We ask which of 9 crystals of space group Pmn2_1 has a minimum direct gap of 3.0 eV, within 0.1 eV. We compute the minimum direct gap for one candidate at a time with PBE in VASP.

The following table lists the volume per atom of every candidate from earlier calculations.

```
candidate	volume per atom (Å³)
TiSiO4	9.4
In2PCl	26.1
OsSbP	18.3
TiGeO4	10.2
GaHO2	8.2
HfGeO4	11.2
TiSnO4	11.6
InHO2	10.4
TiCO4	13.6
```

The choice of candidates follows a trend in earlier results for crystals of space group Pmn2_1. There, a larger volume per atom mostly comes with a smaller minimum direct gap.

HfGeO4 is calculated first. The result is 1.9 eV.

The result is too low. We therefore pick a crystal with a smaller volume per atom: GaHO2, at 8.2 Å³. It gives 3.0 eV.

The search is complete after two runs, as this crystal meets the target within the tolerance.